Determination of the share of Se replaced by S that sets the lattice parameter a of CdPbTeSe (R3m)

This section determines the share of Se replaced by S for which CdPbTeSe (R3m) has a lattice parameter a of 7.51 Å, with a tolerance of 0.01 Å. The calculations were done with VASP at the PBE level. Settings other than 0, 33.3, 66.7 and 100 % cannot be run.

The first run, at 100 %, gives 7.40 Å.

Starting from an end setting gave a result that is too low. The search therefore proceeds in the one direction left open, to 66.7 %, where the result is 7.46 Å.

A straight line through the last two runs reaches the target at about 39 %. The nearest available setting is 33.3 %, which gives 7.51 Å.

The result is within the tolerance, so no further runs are needed. Total: three runs.